### Screening of crystals that contain aluminium for a target Debye temperature

The task was to find which of 14 crystals that contain aluminium has a Debye temperature of 298.38 K, within 20.00 K. The Debye temperature was calculated for one candidate at a time with SevenNet-l3i5 in SevenNet 0.13.0.

From earlier calculations, the volume per atom was available for every candidate:

```
candidate    structure  volume per atom (Å³)
LuTa2AlO8           P2                 11.55
ScAl3O6            R-3                 10.07
EuAl9NiPd        P-6m2                 18.21
LaLuAl2O6        Fm-3m                 10.53
ZnAl2O4         spinel                  9.76
Al3AgAs2Se2      P-4m2                 24.58
Al3GaPb2O8          P1                 14.99
AlGaCdTe4          I-4                 33.89
Cr2Al2C3          C2/m                 10.24
ScTa2AlO8           P2                 11.16
ZrAlWC           P-3m1                 15.45
AlGa4As4N        I-4m2                 20.80
Al3Ga3As2P4         Cm                 21.61
AlCdBiTe           R3m                 34.93
```

The choice was guided by earlier results for crystals that contain aluminium, among which a larger volume per atom mostly went with a lower Debye temperature. The first candidate was ZrAlWC, with a Debye temperature of 336.21 K. Too high. The next candidate, EuAl9NiPd, had a larger volume per atom (18.21 Å³) and gave 304.02 K. The requirement was met, and no further crystals were examined.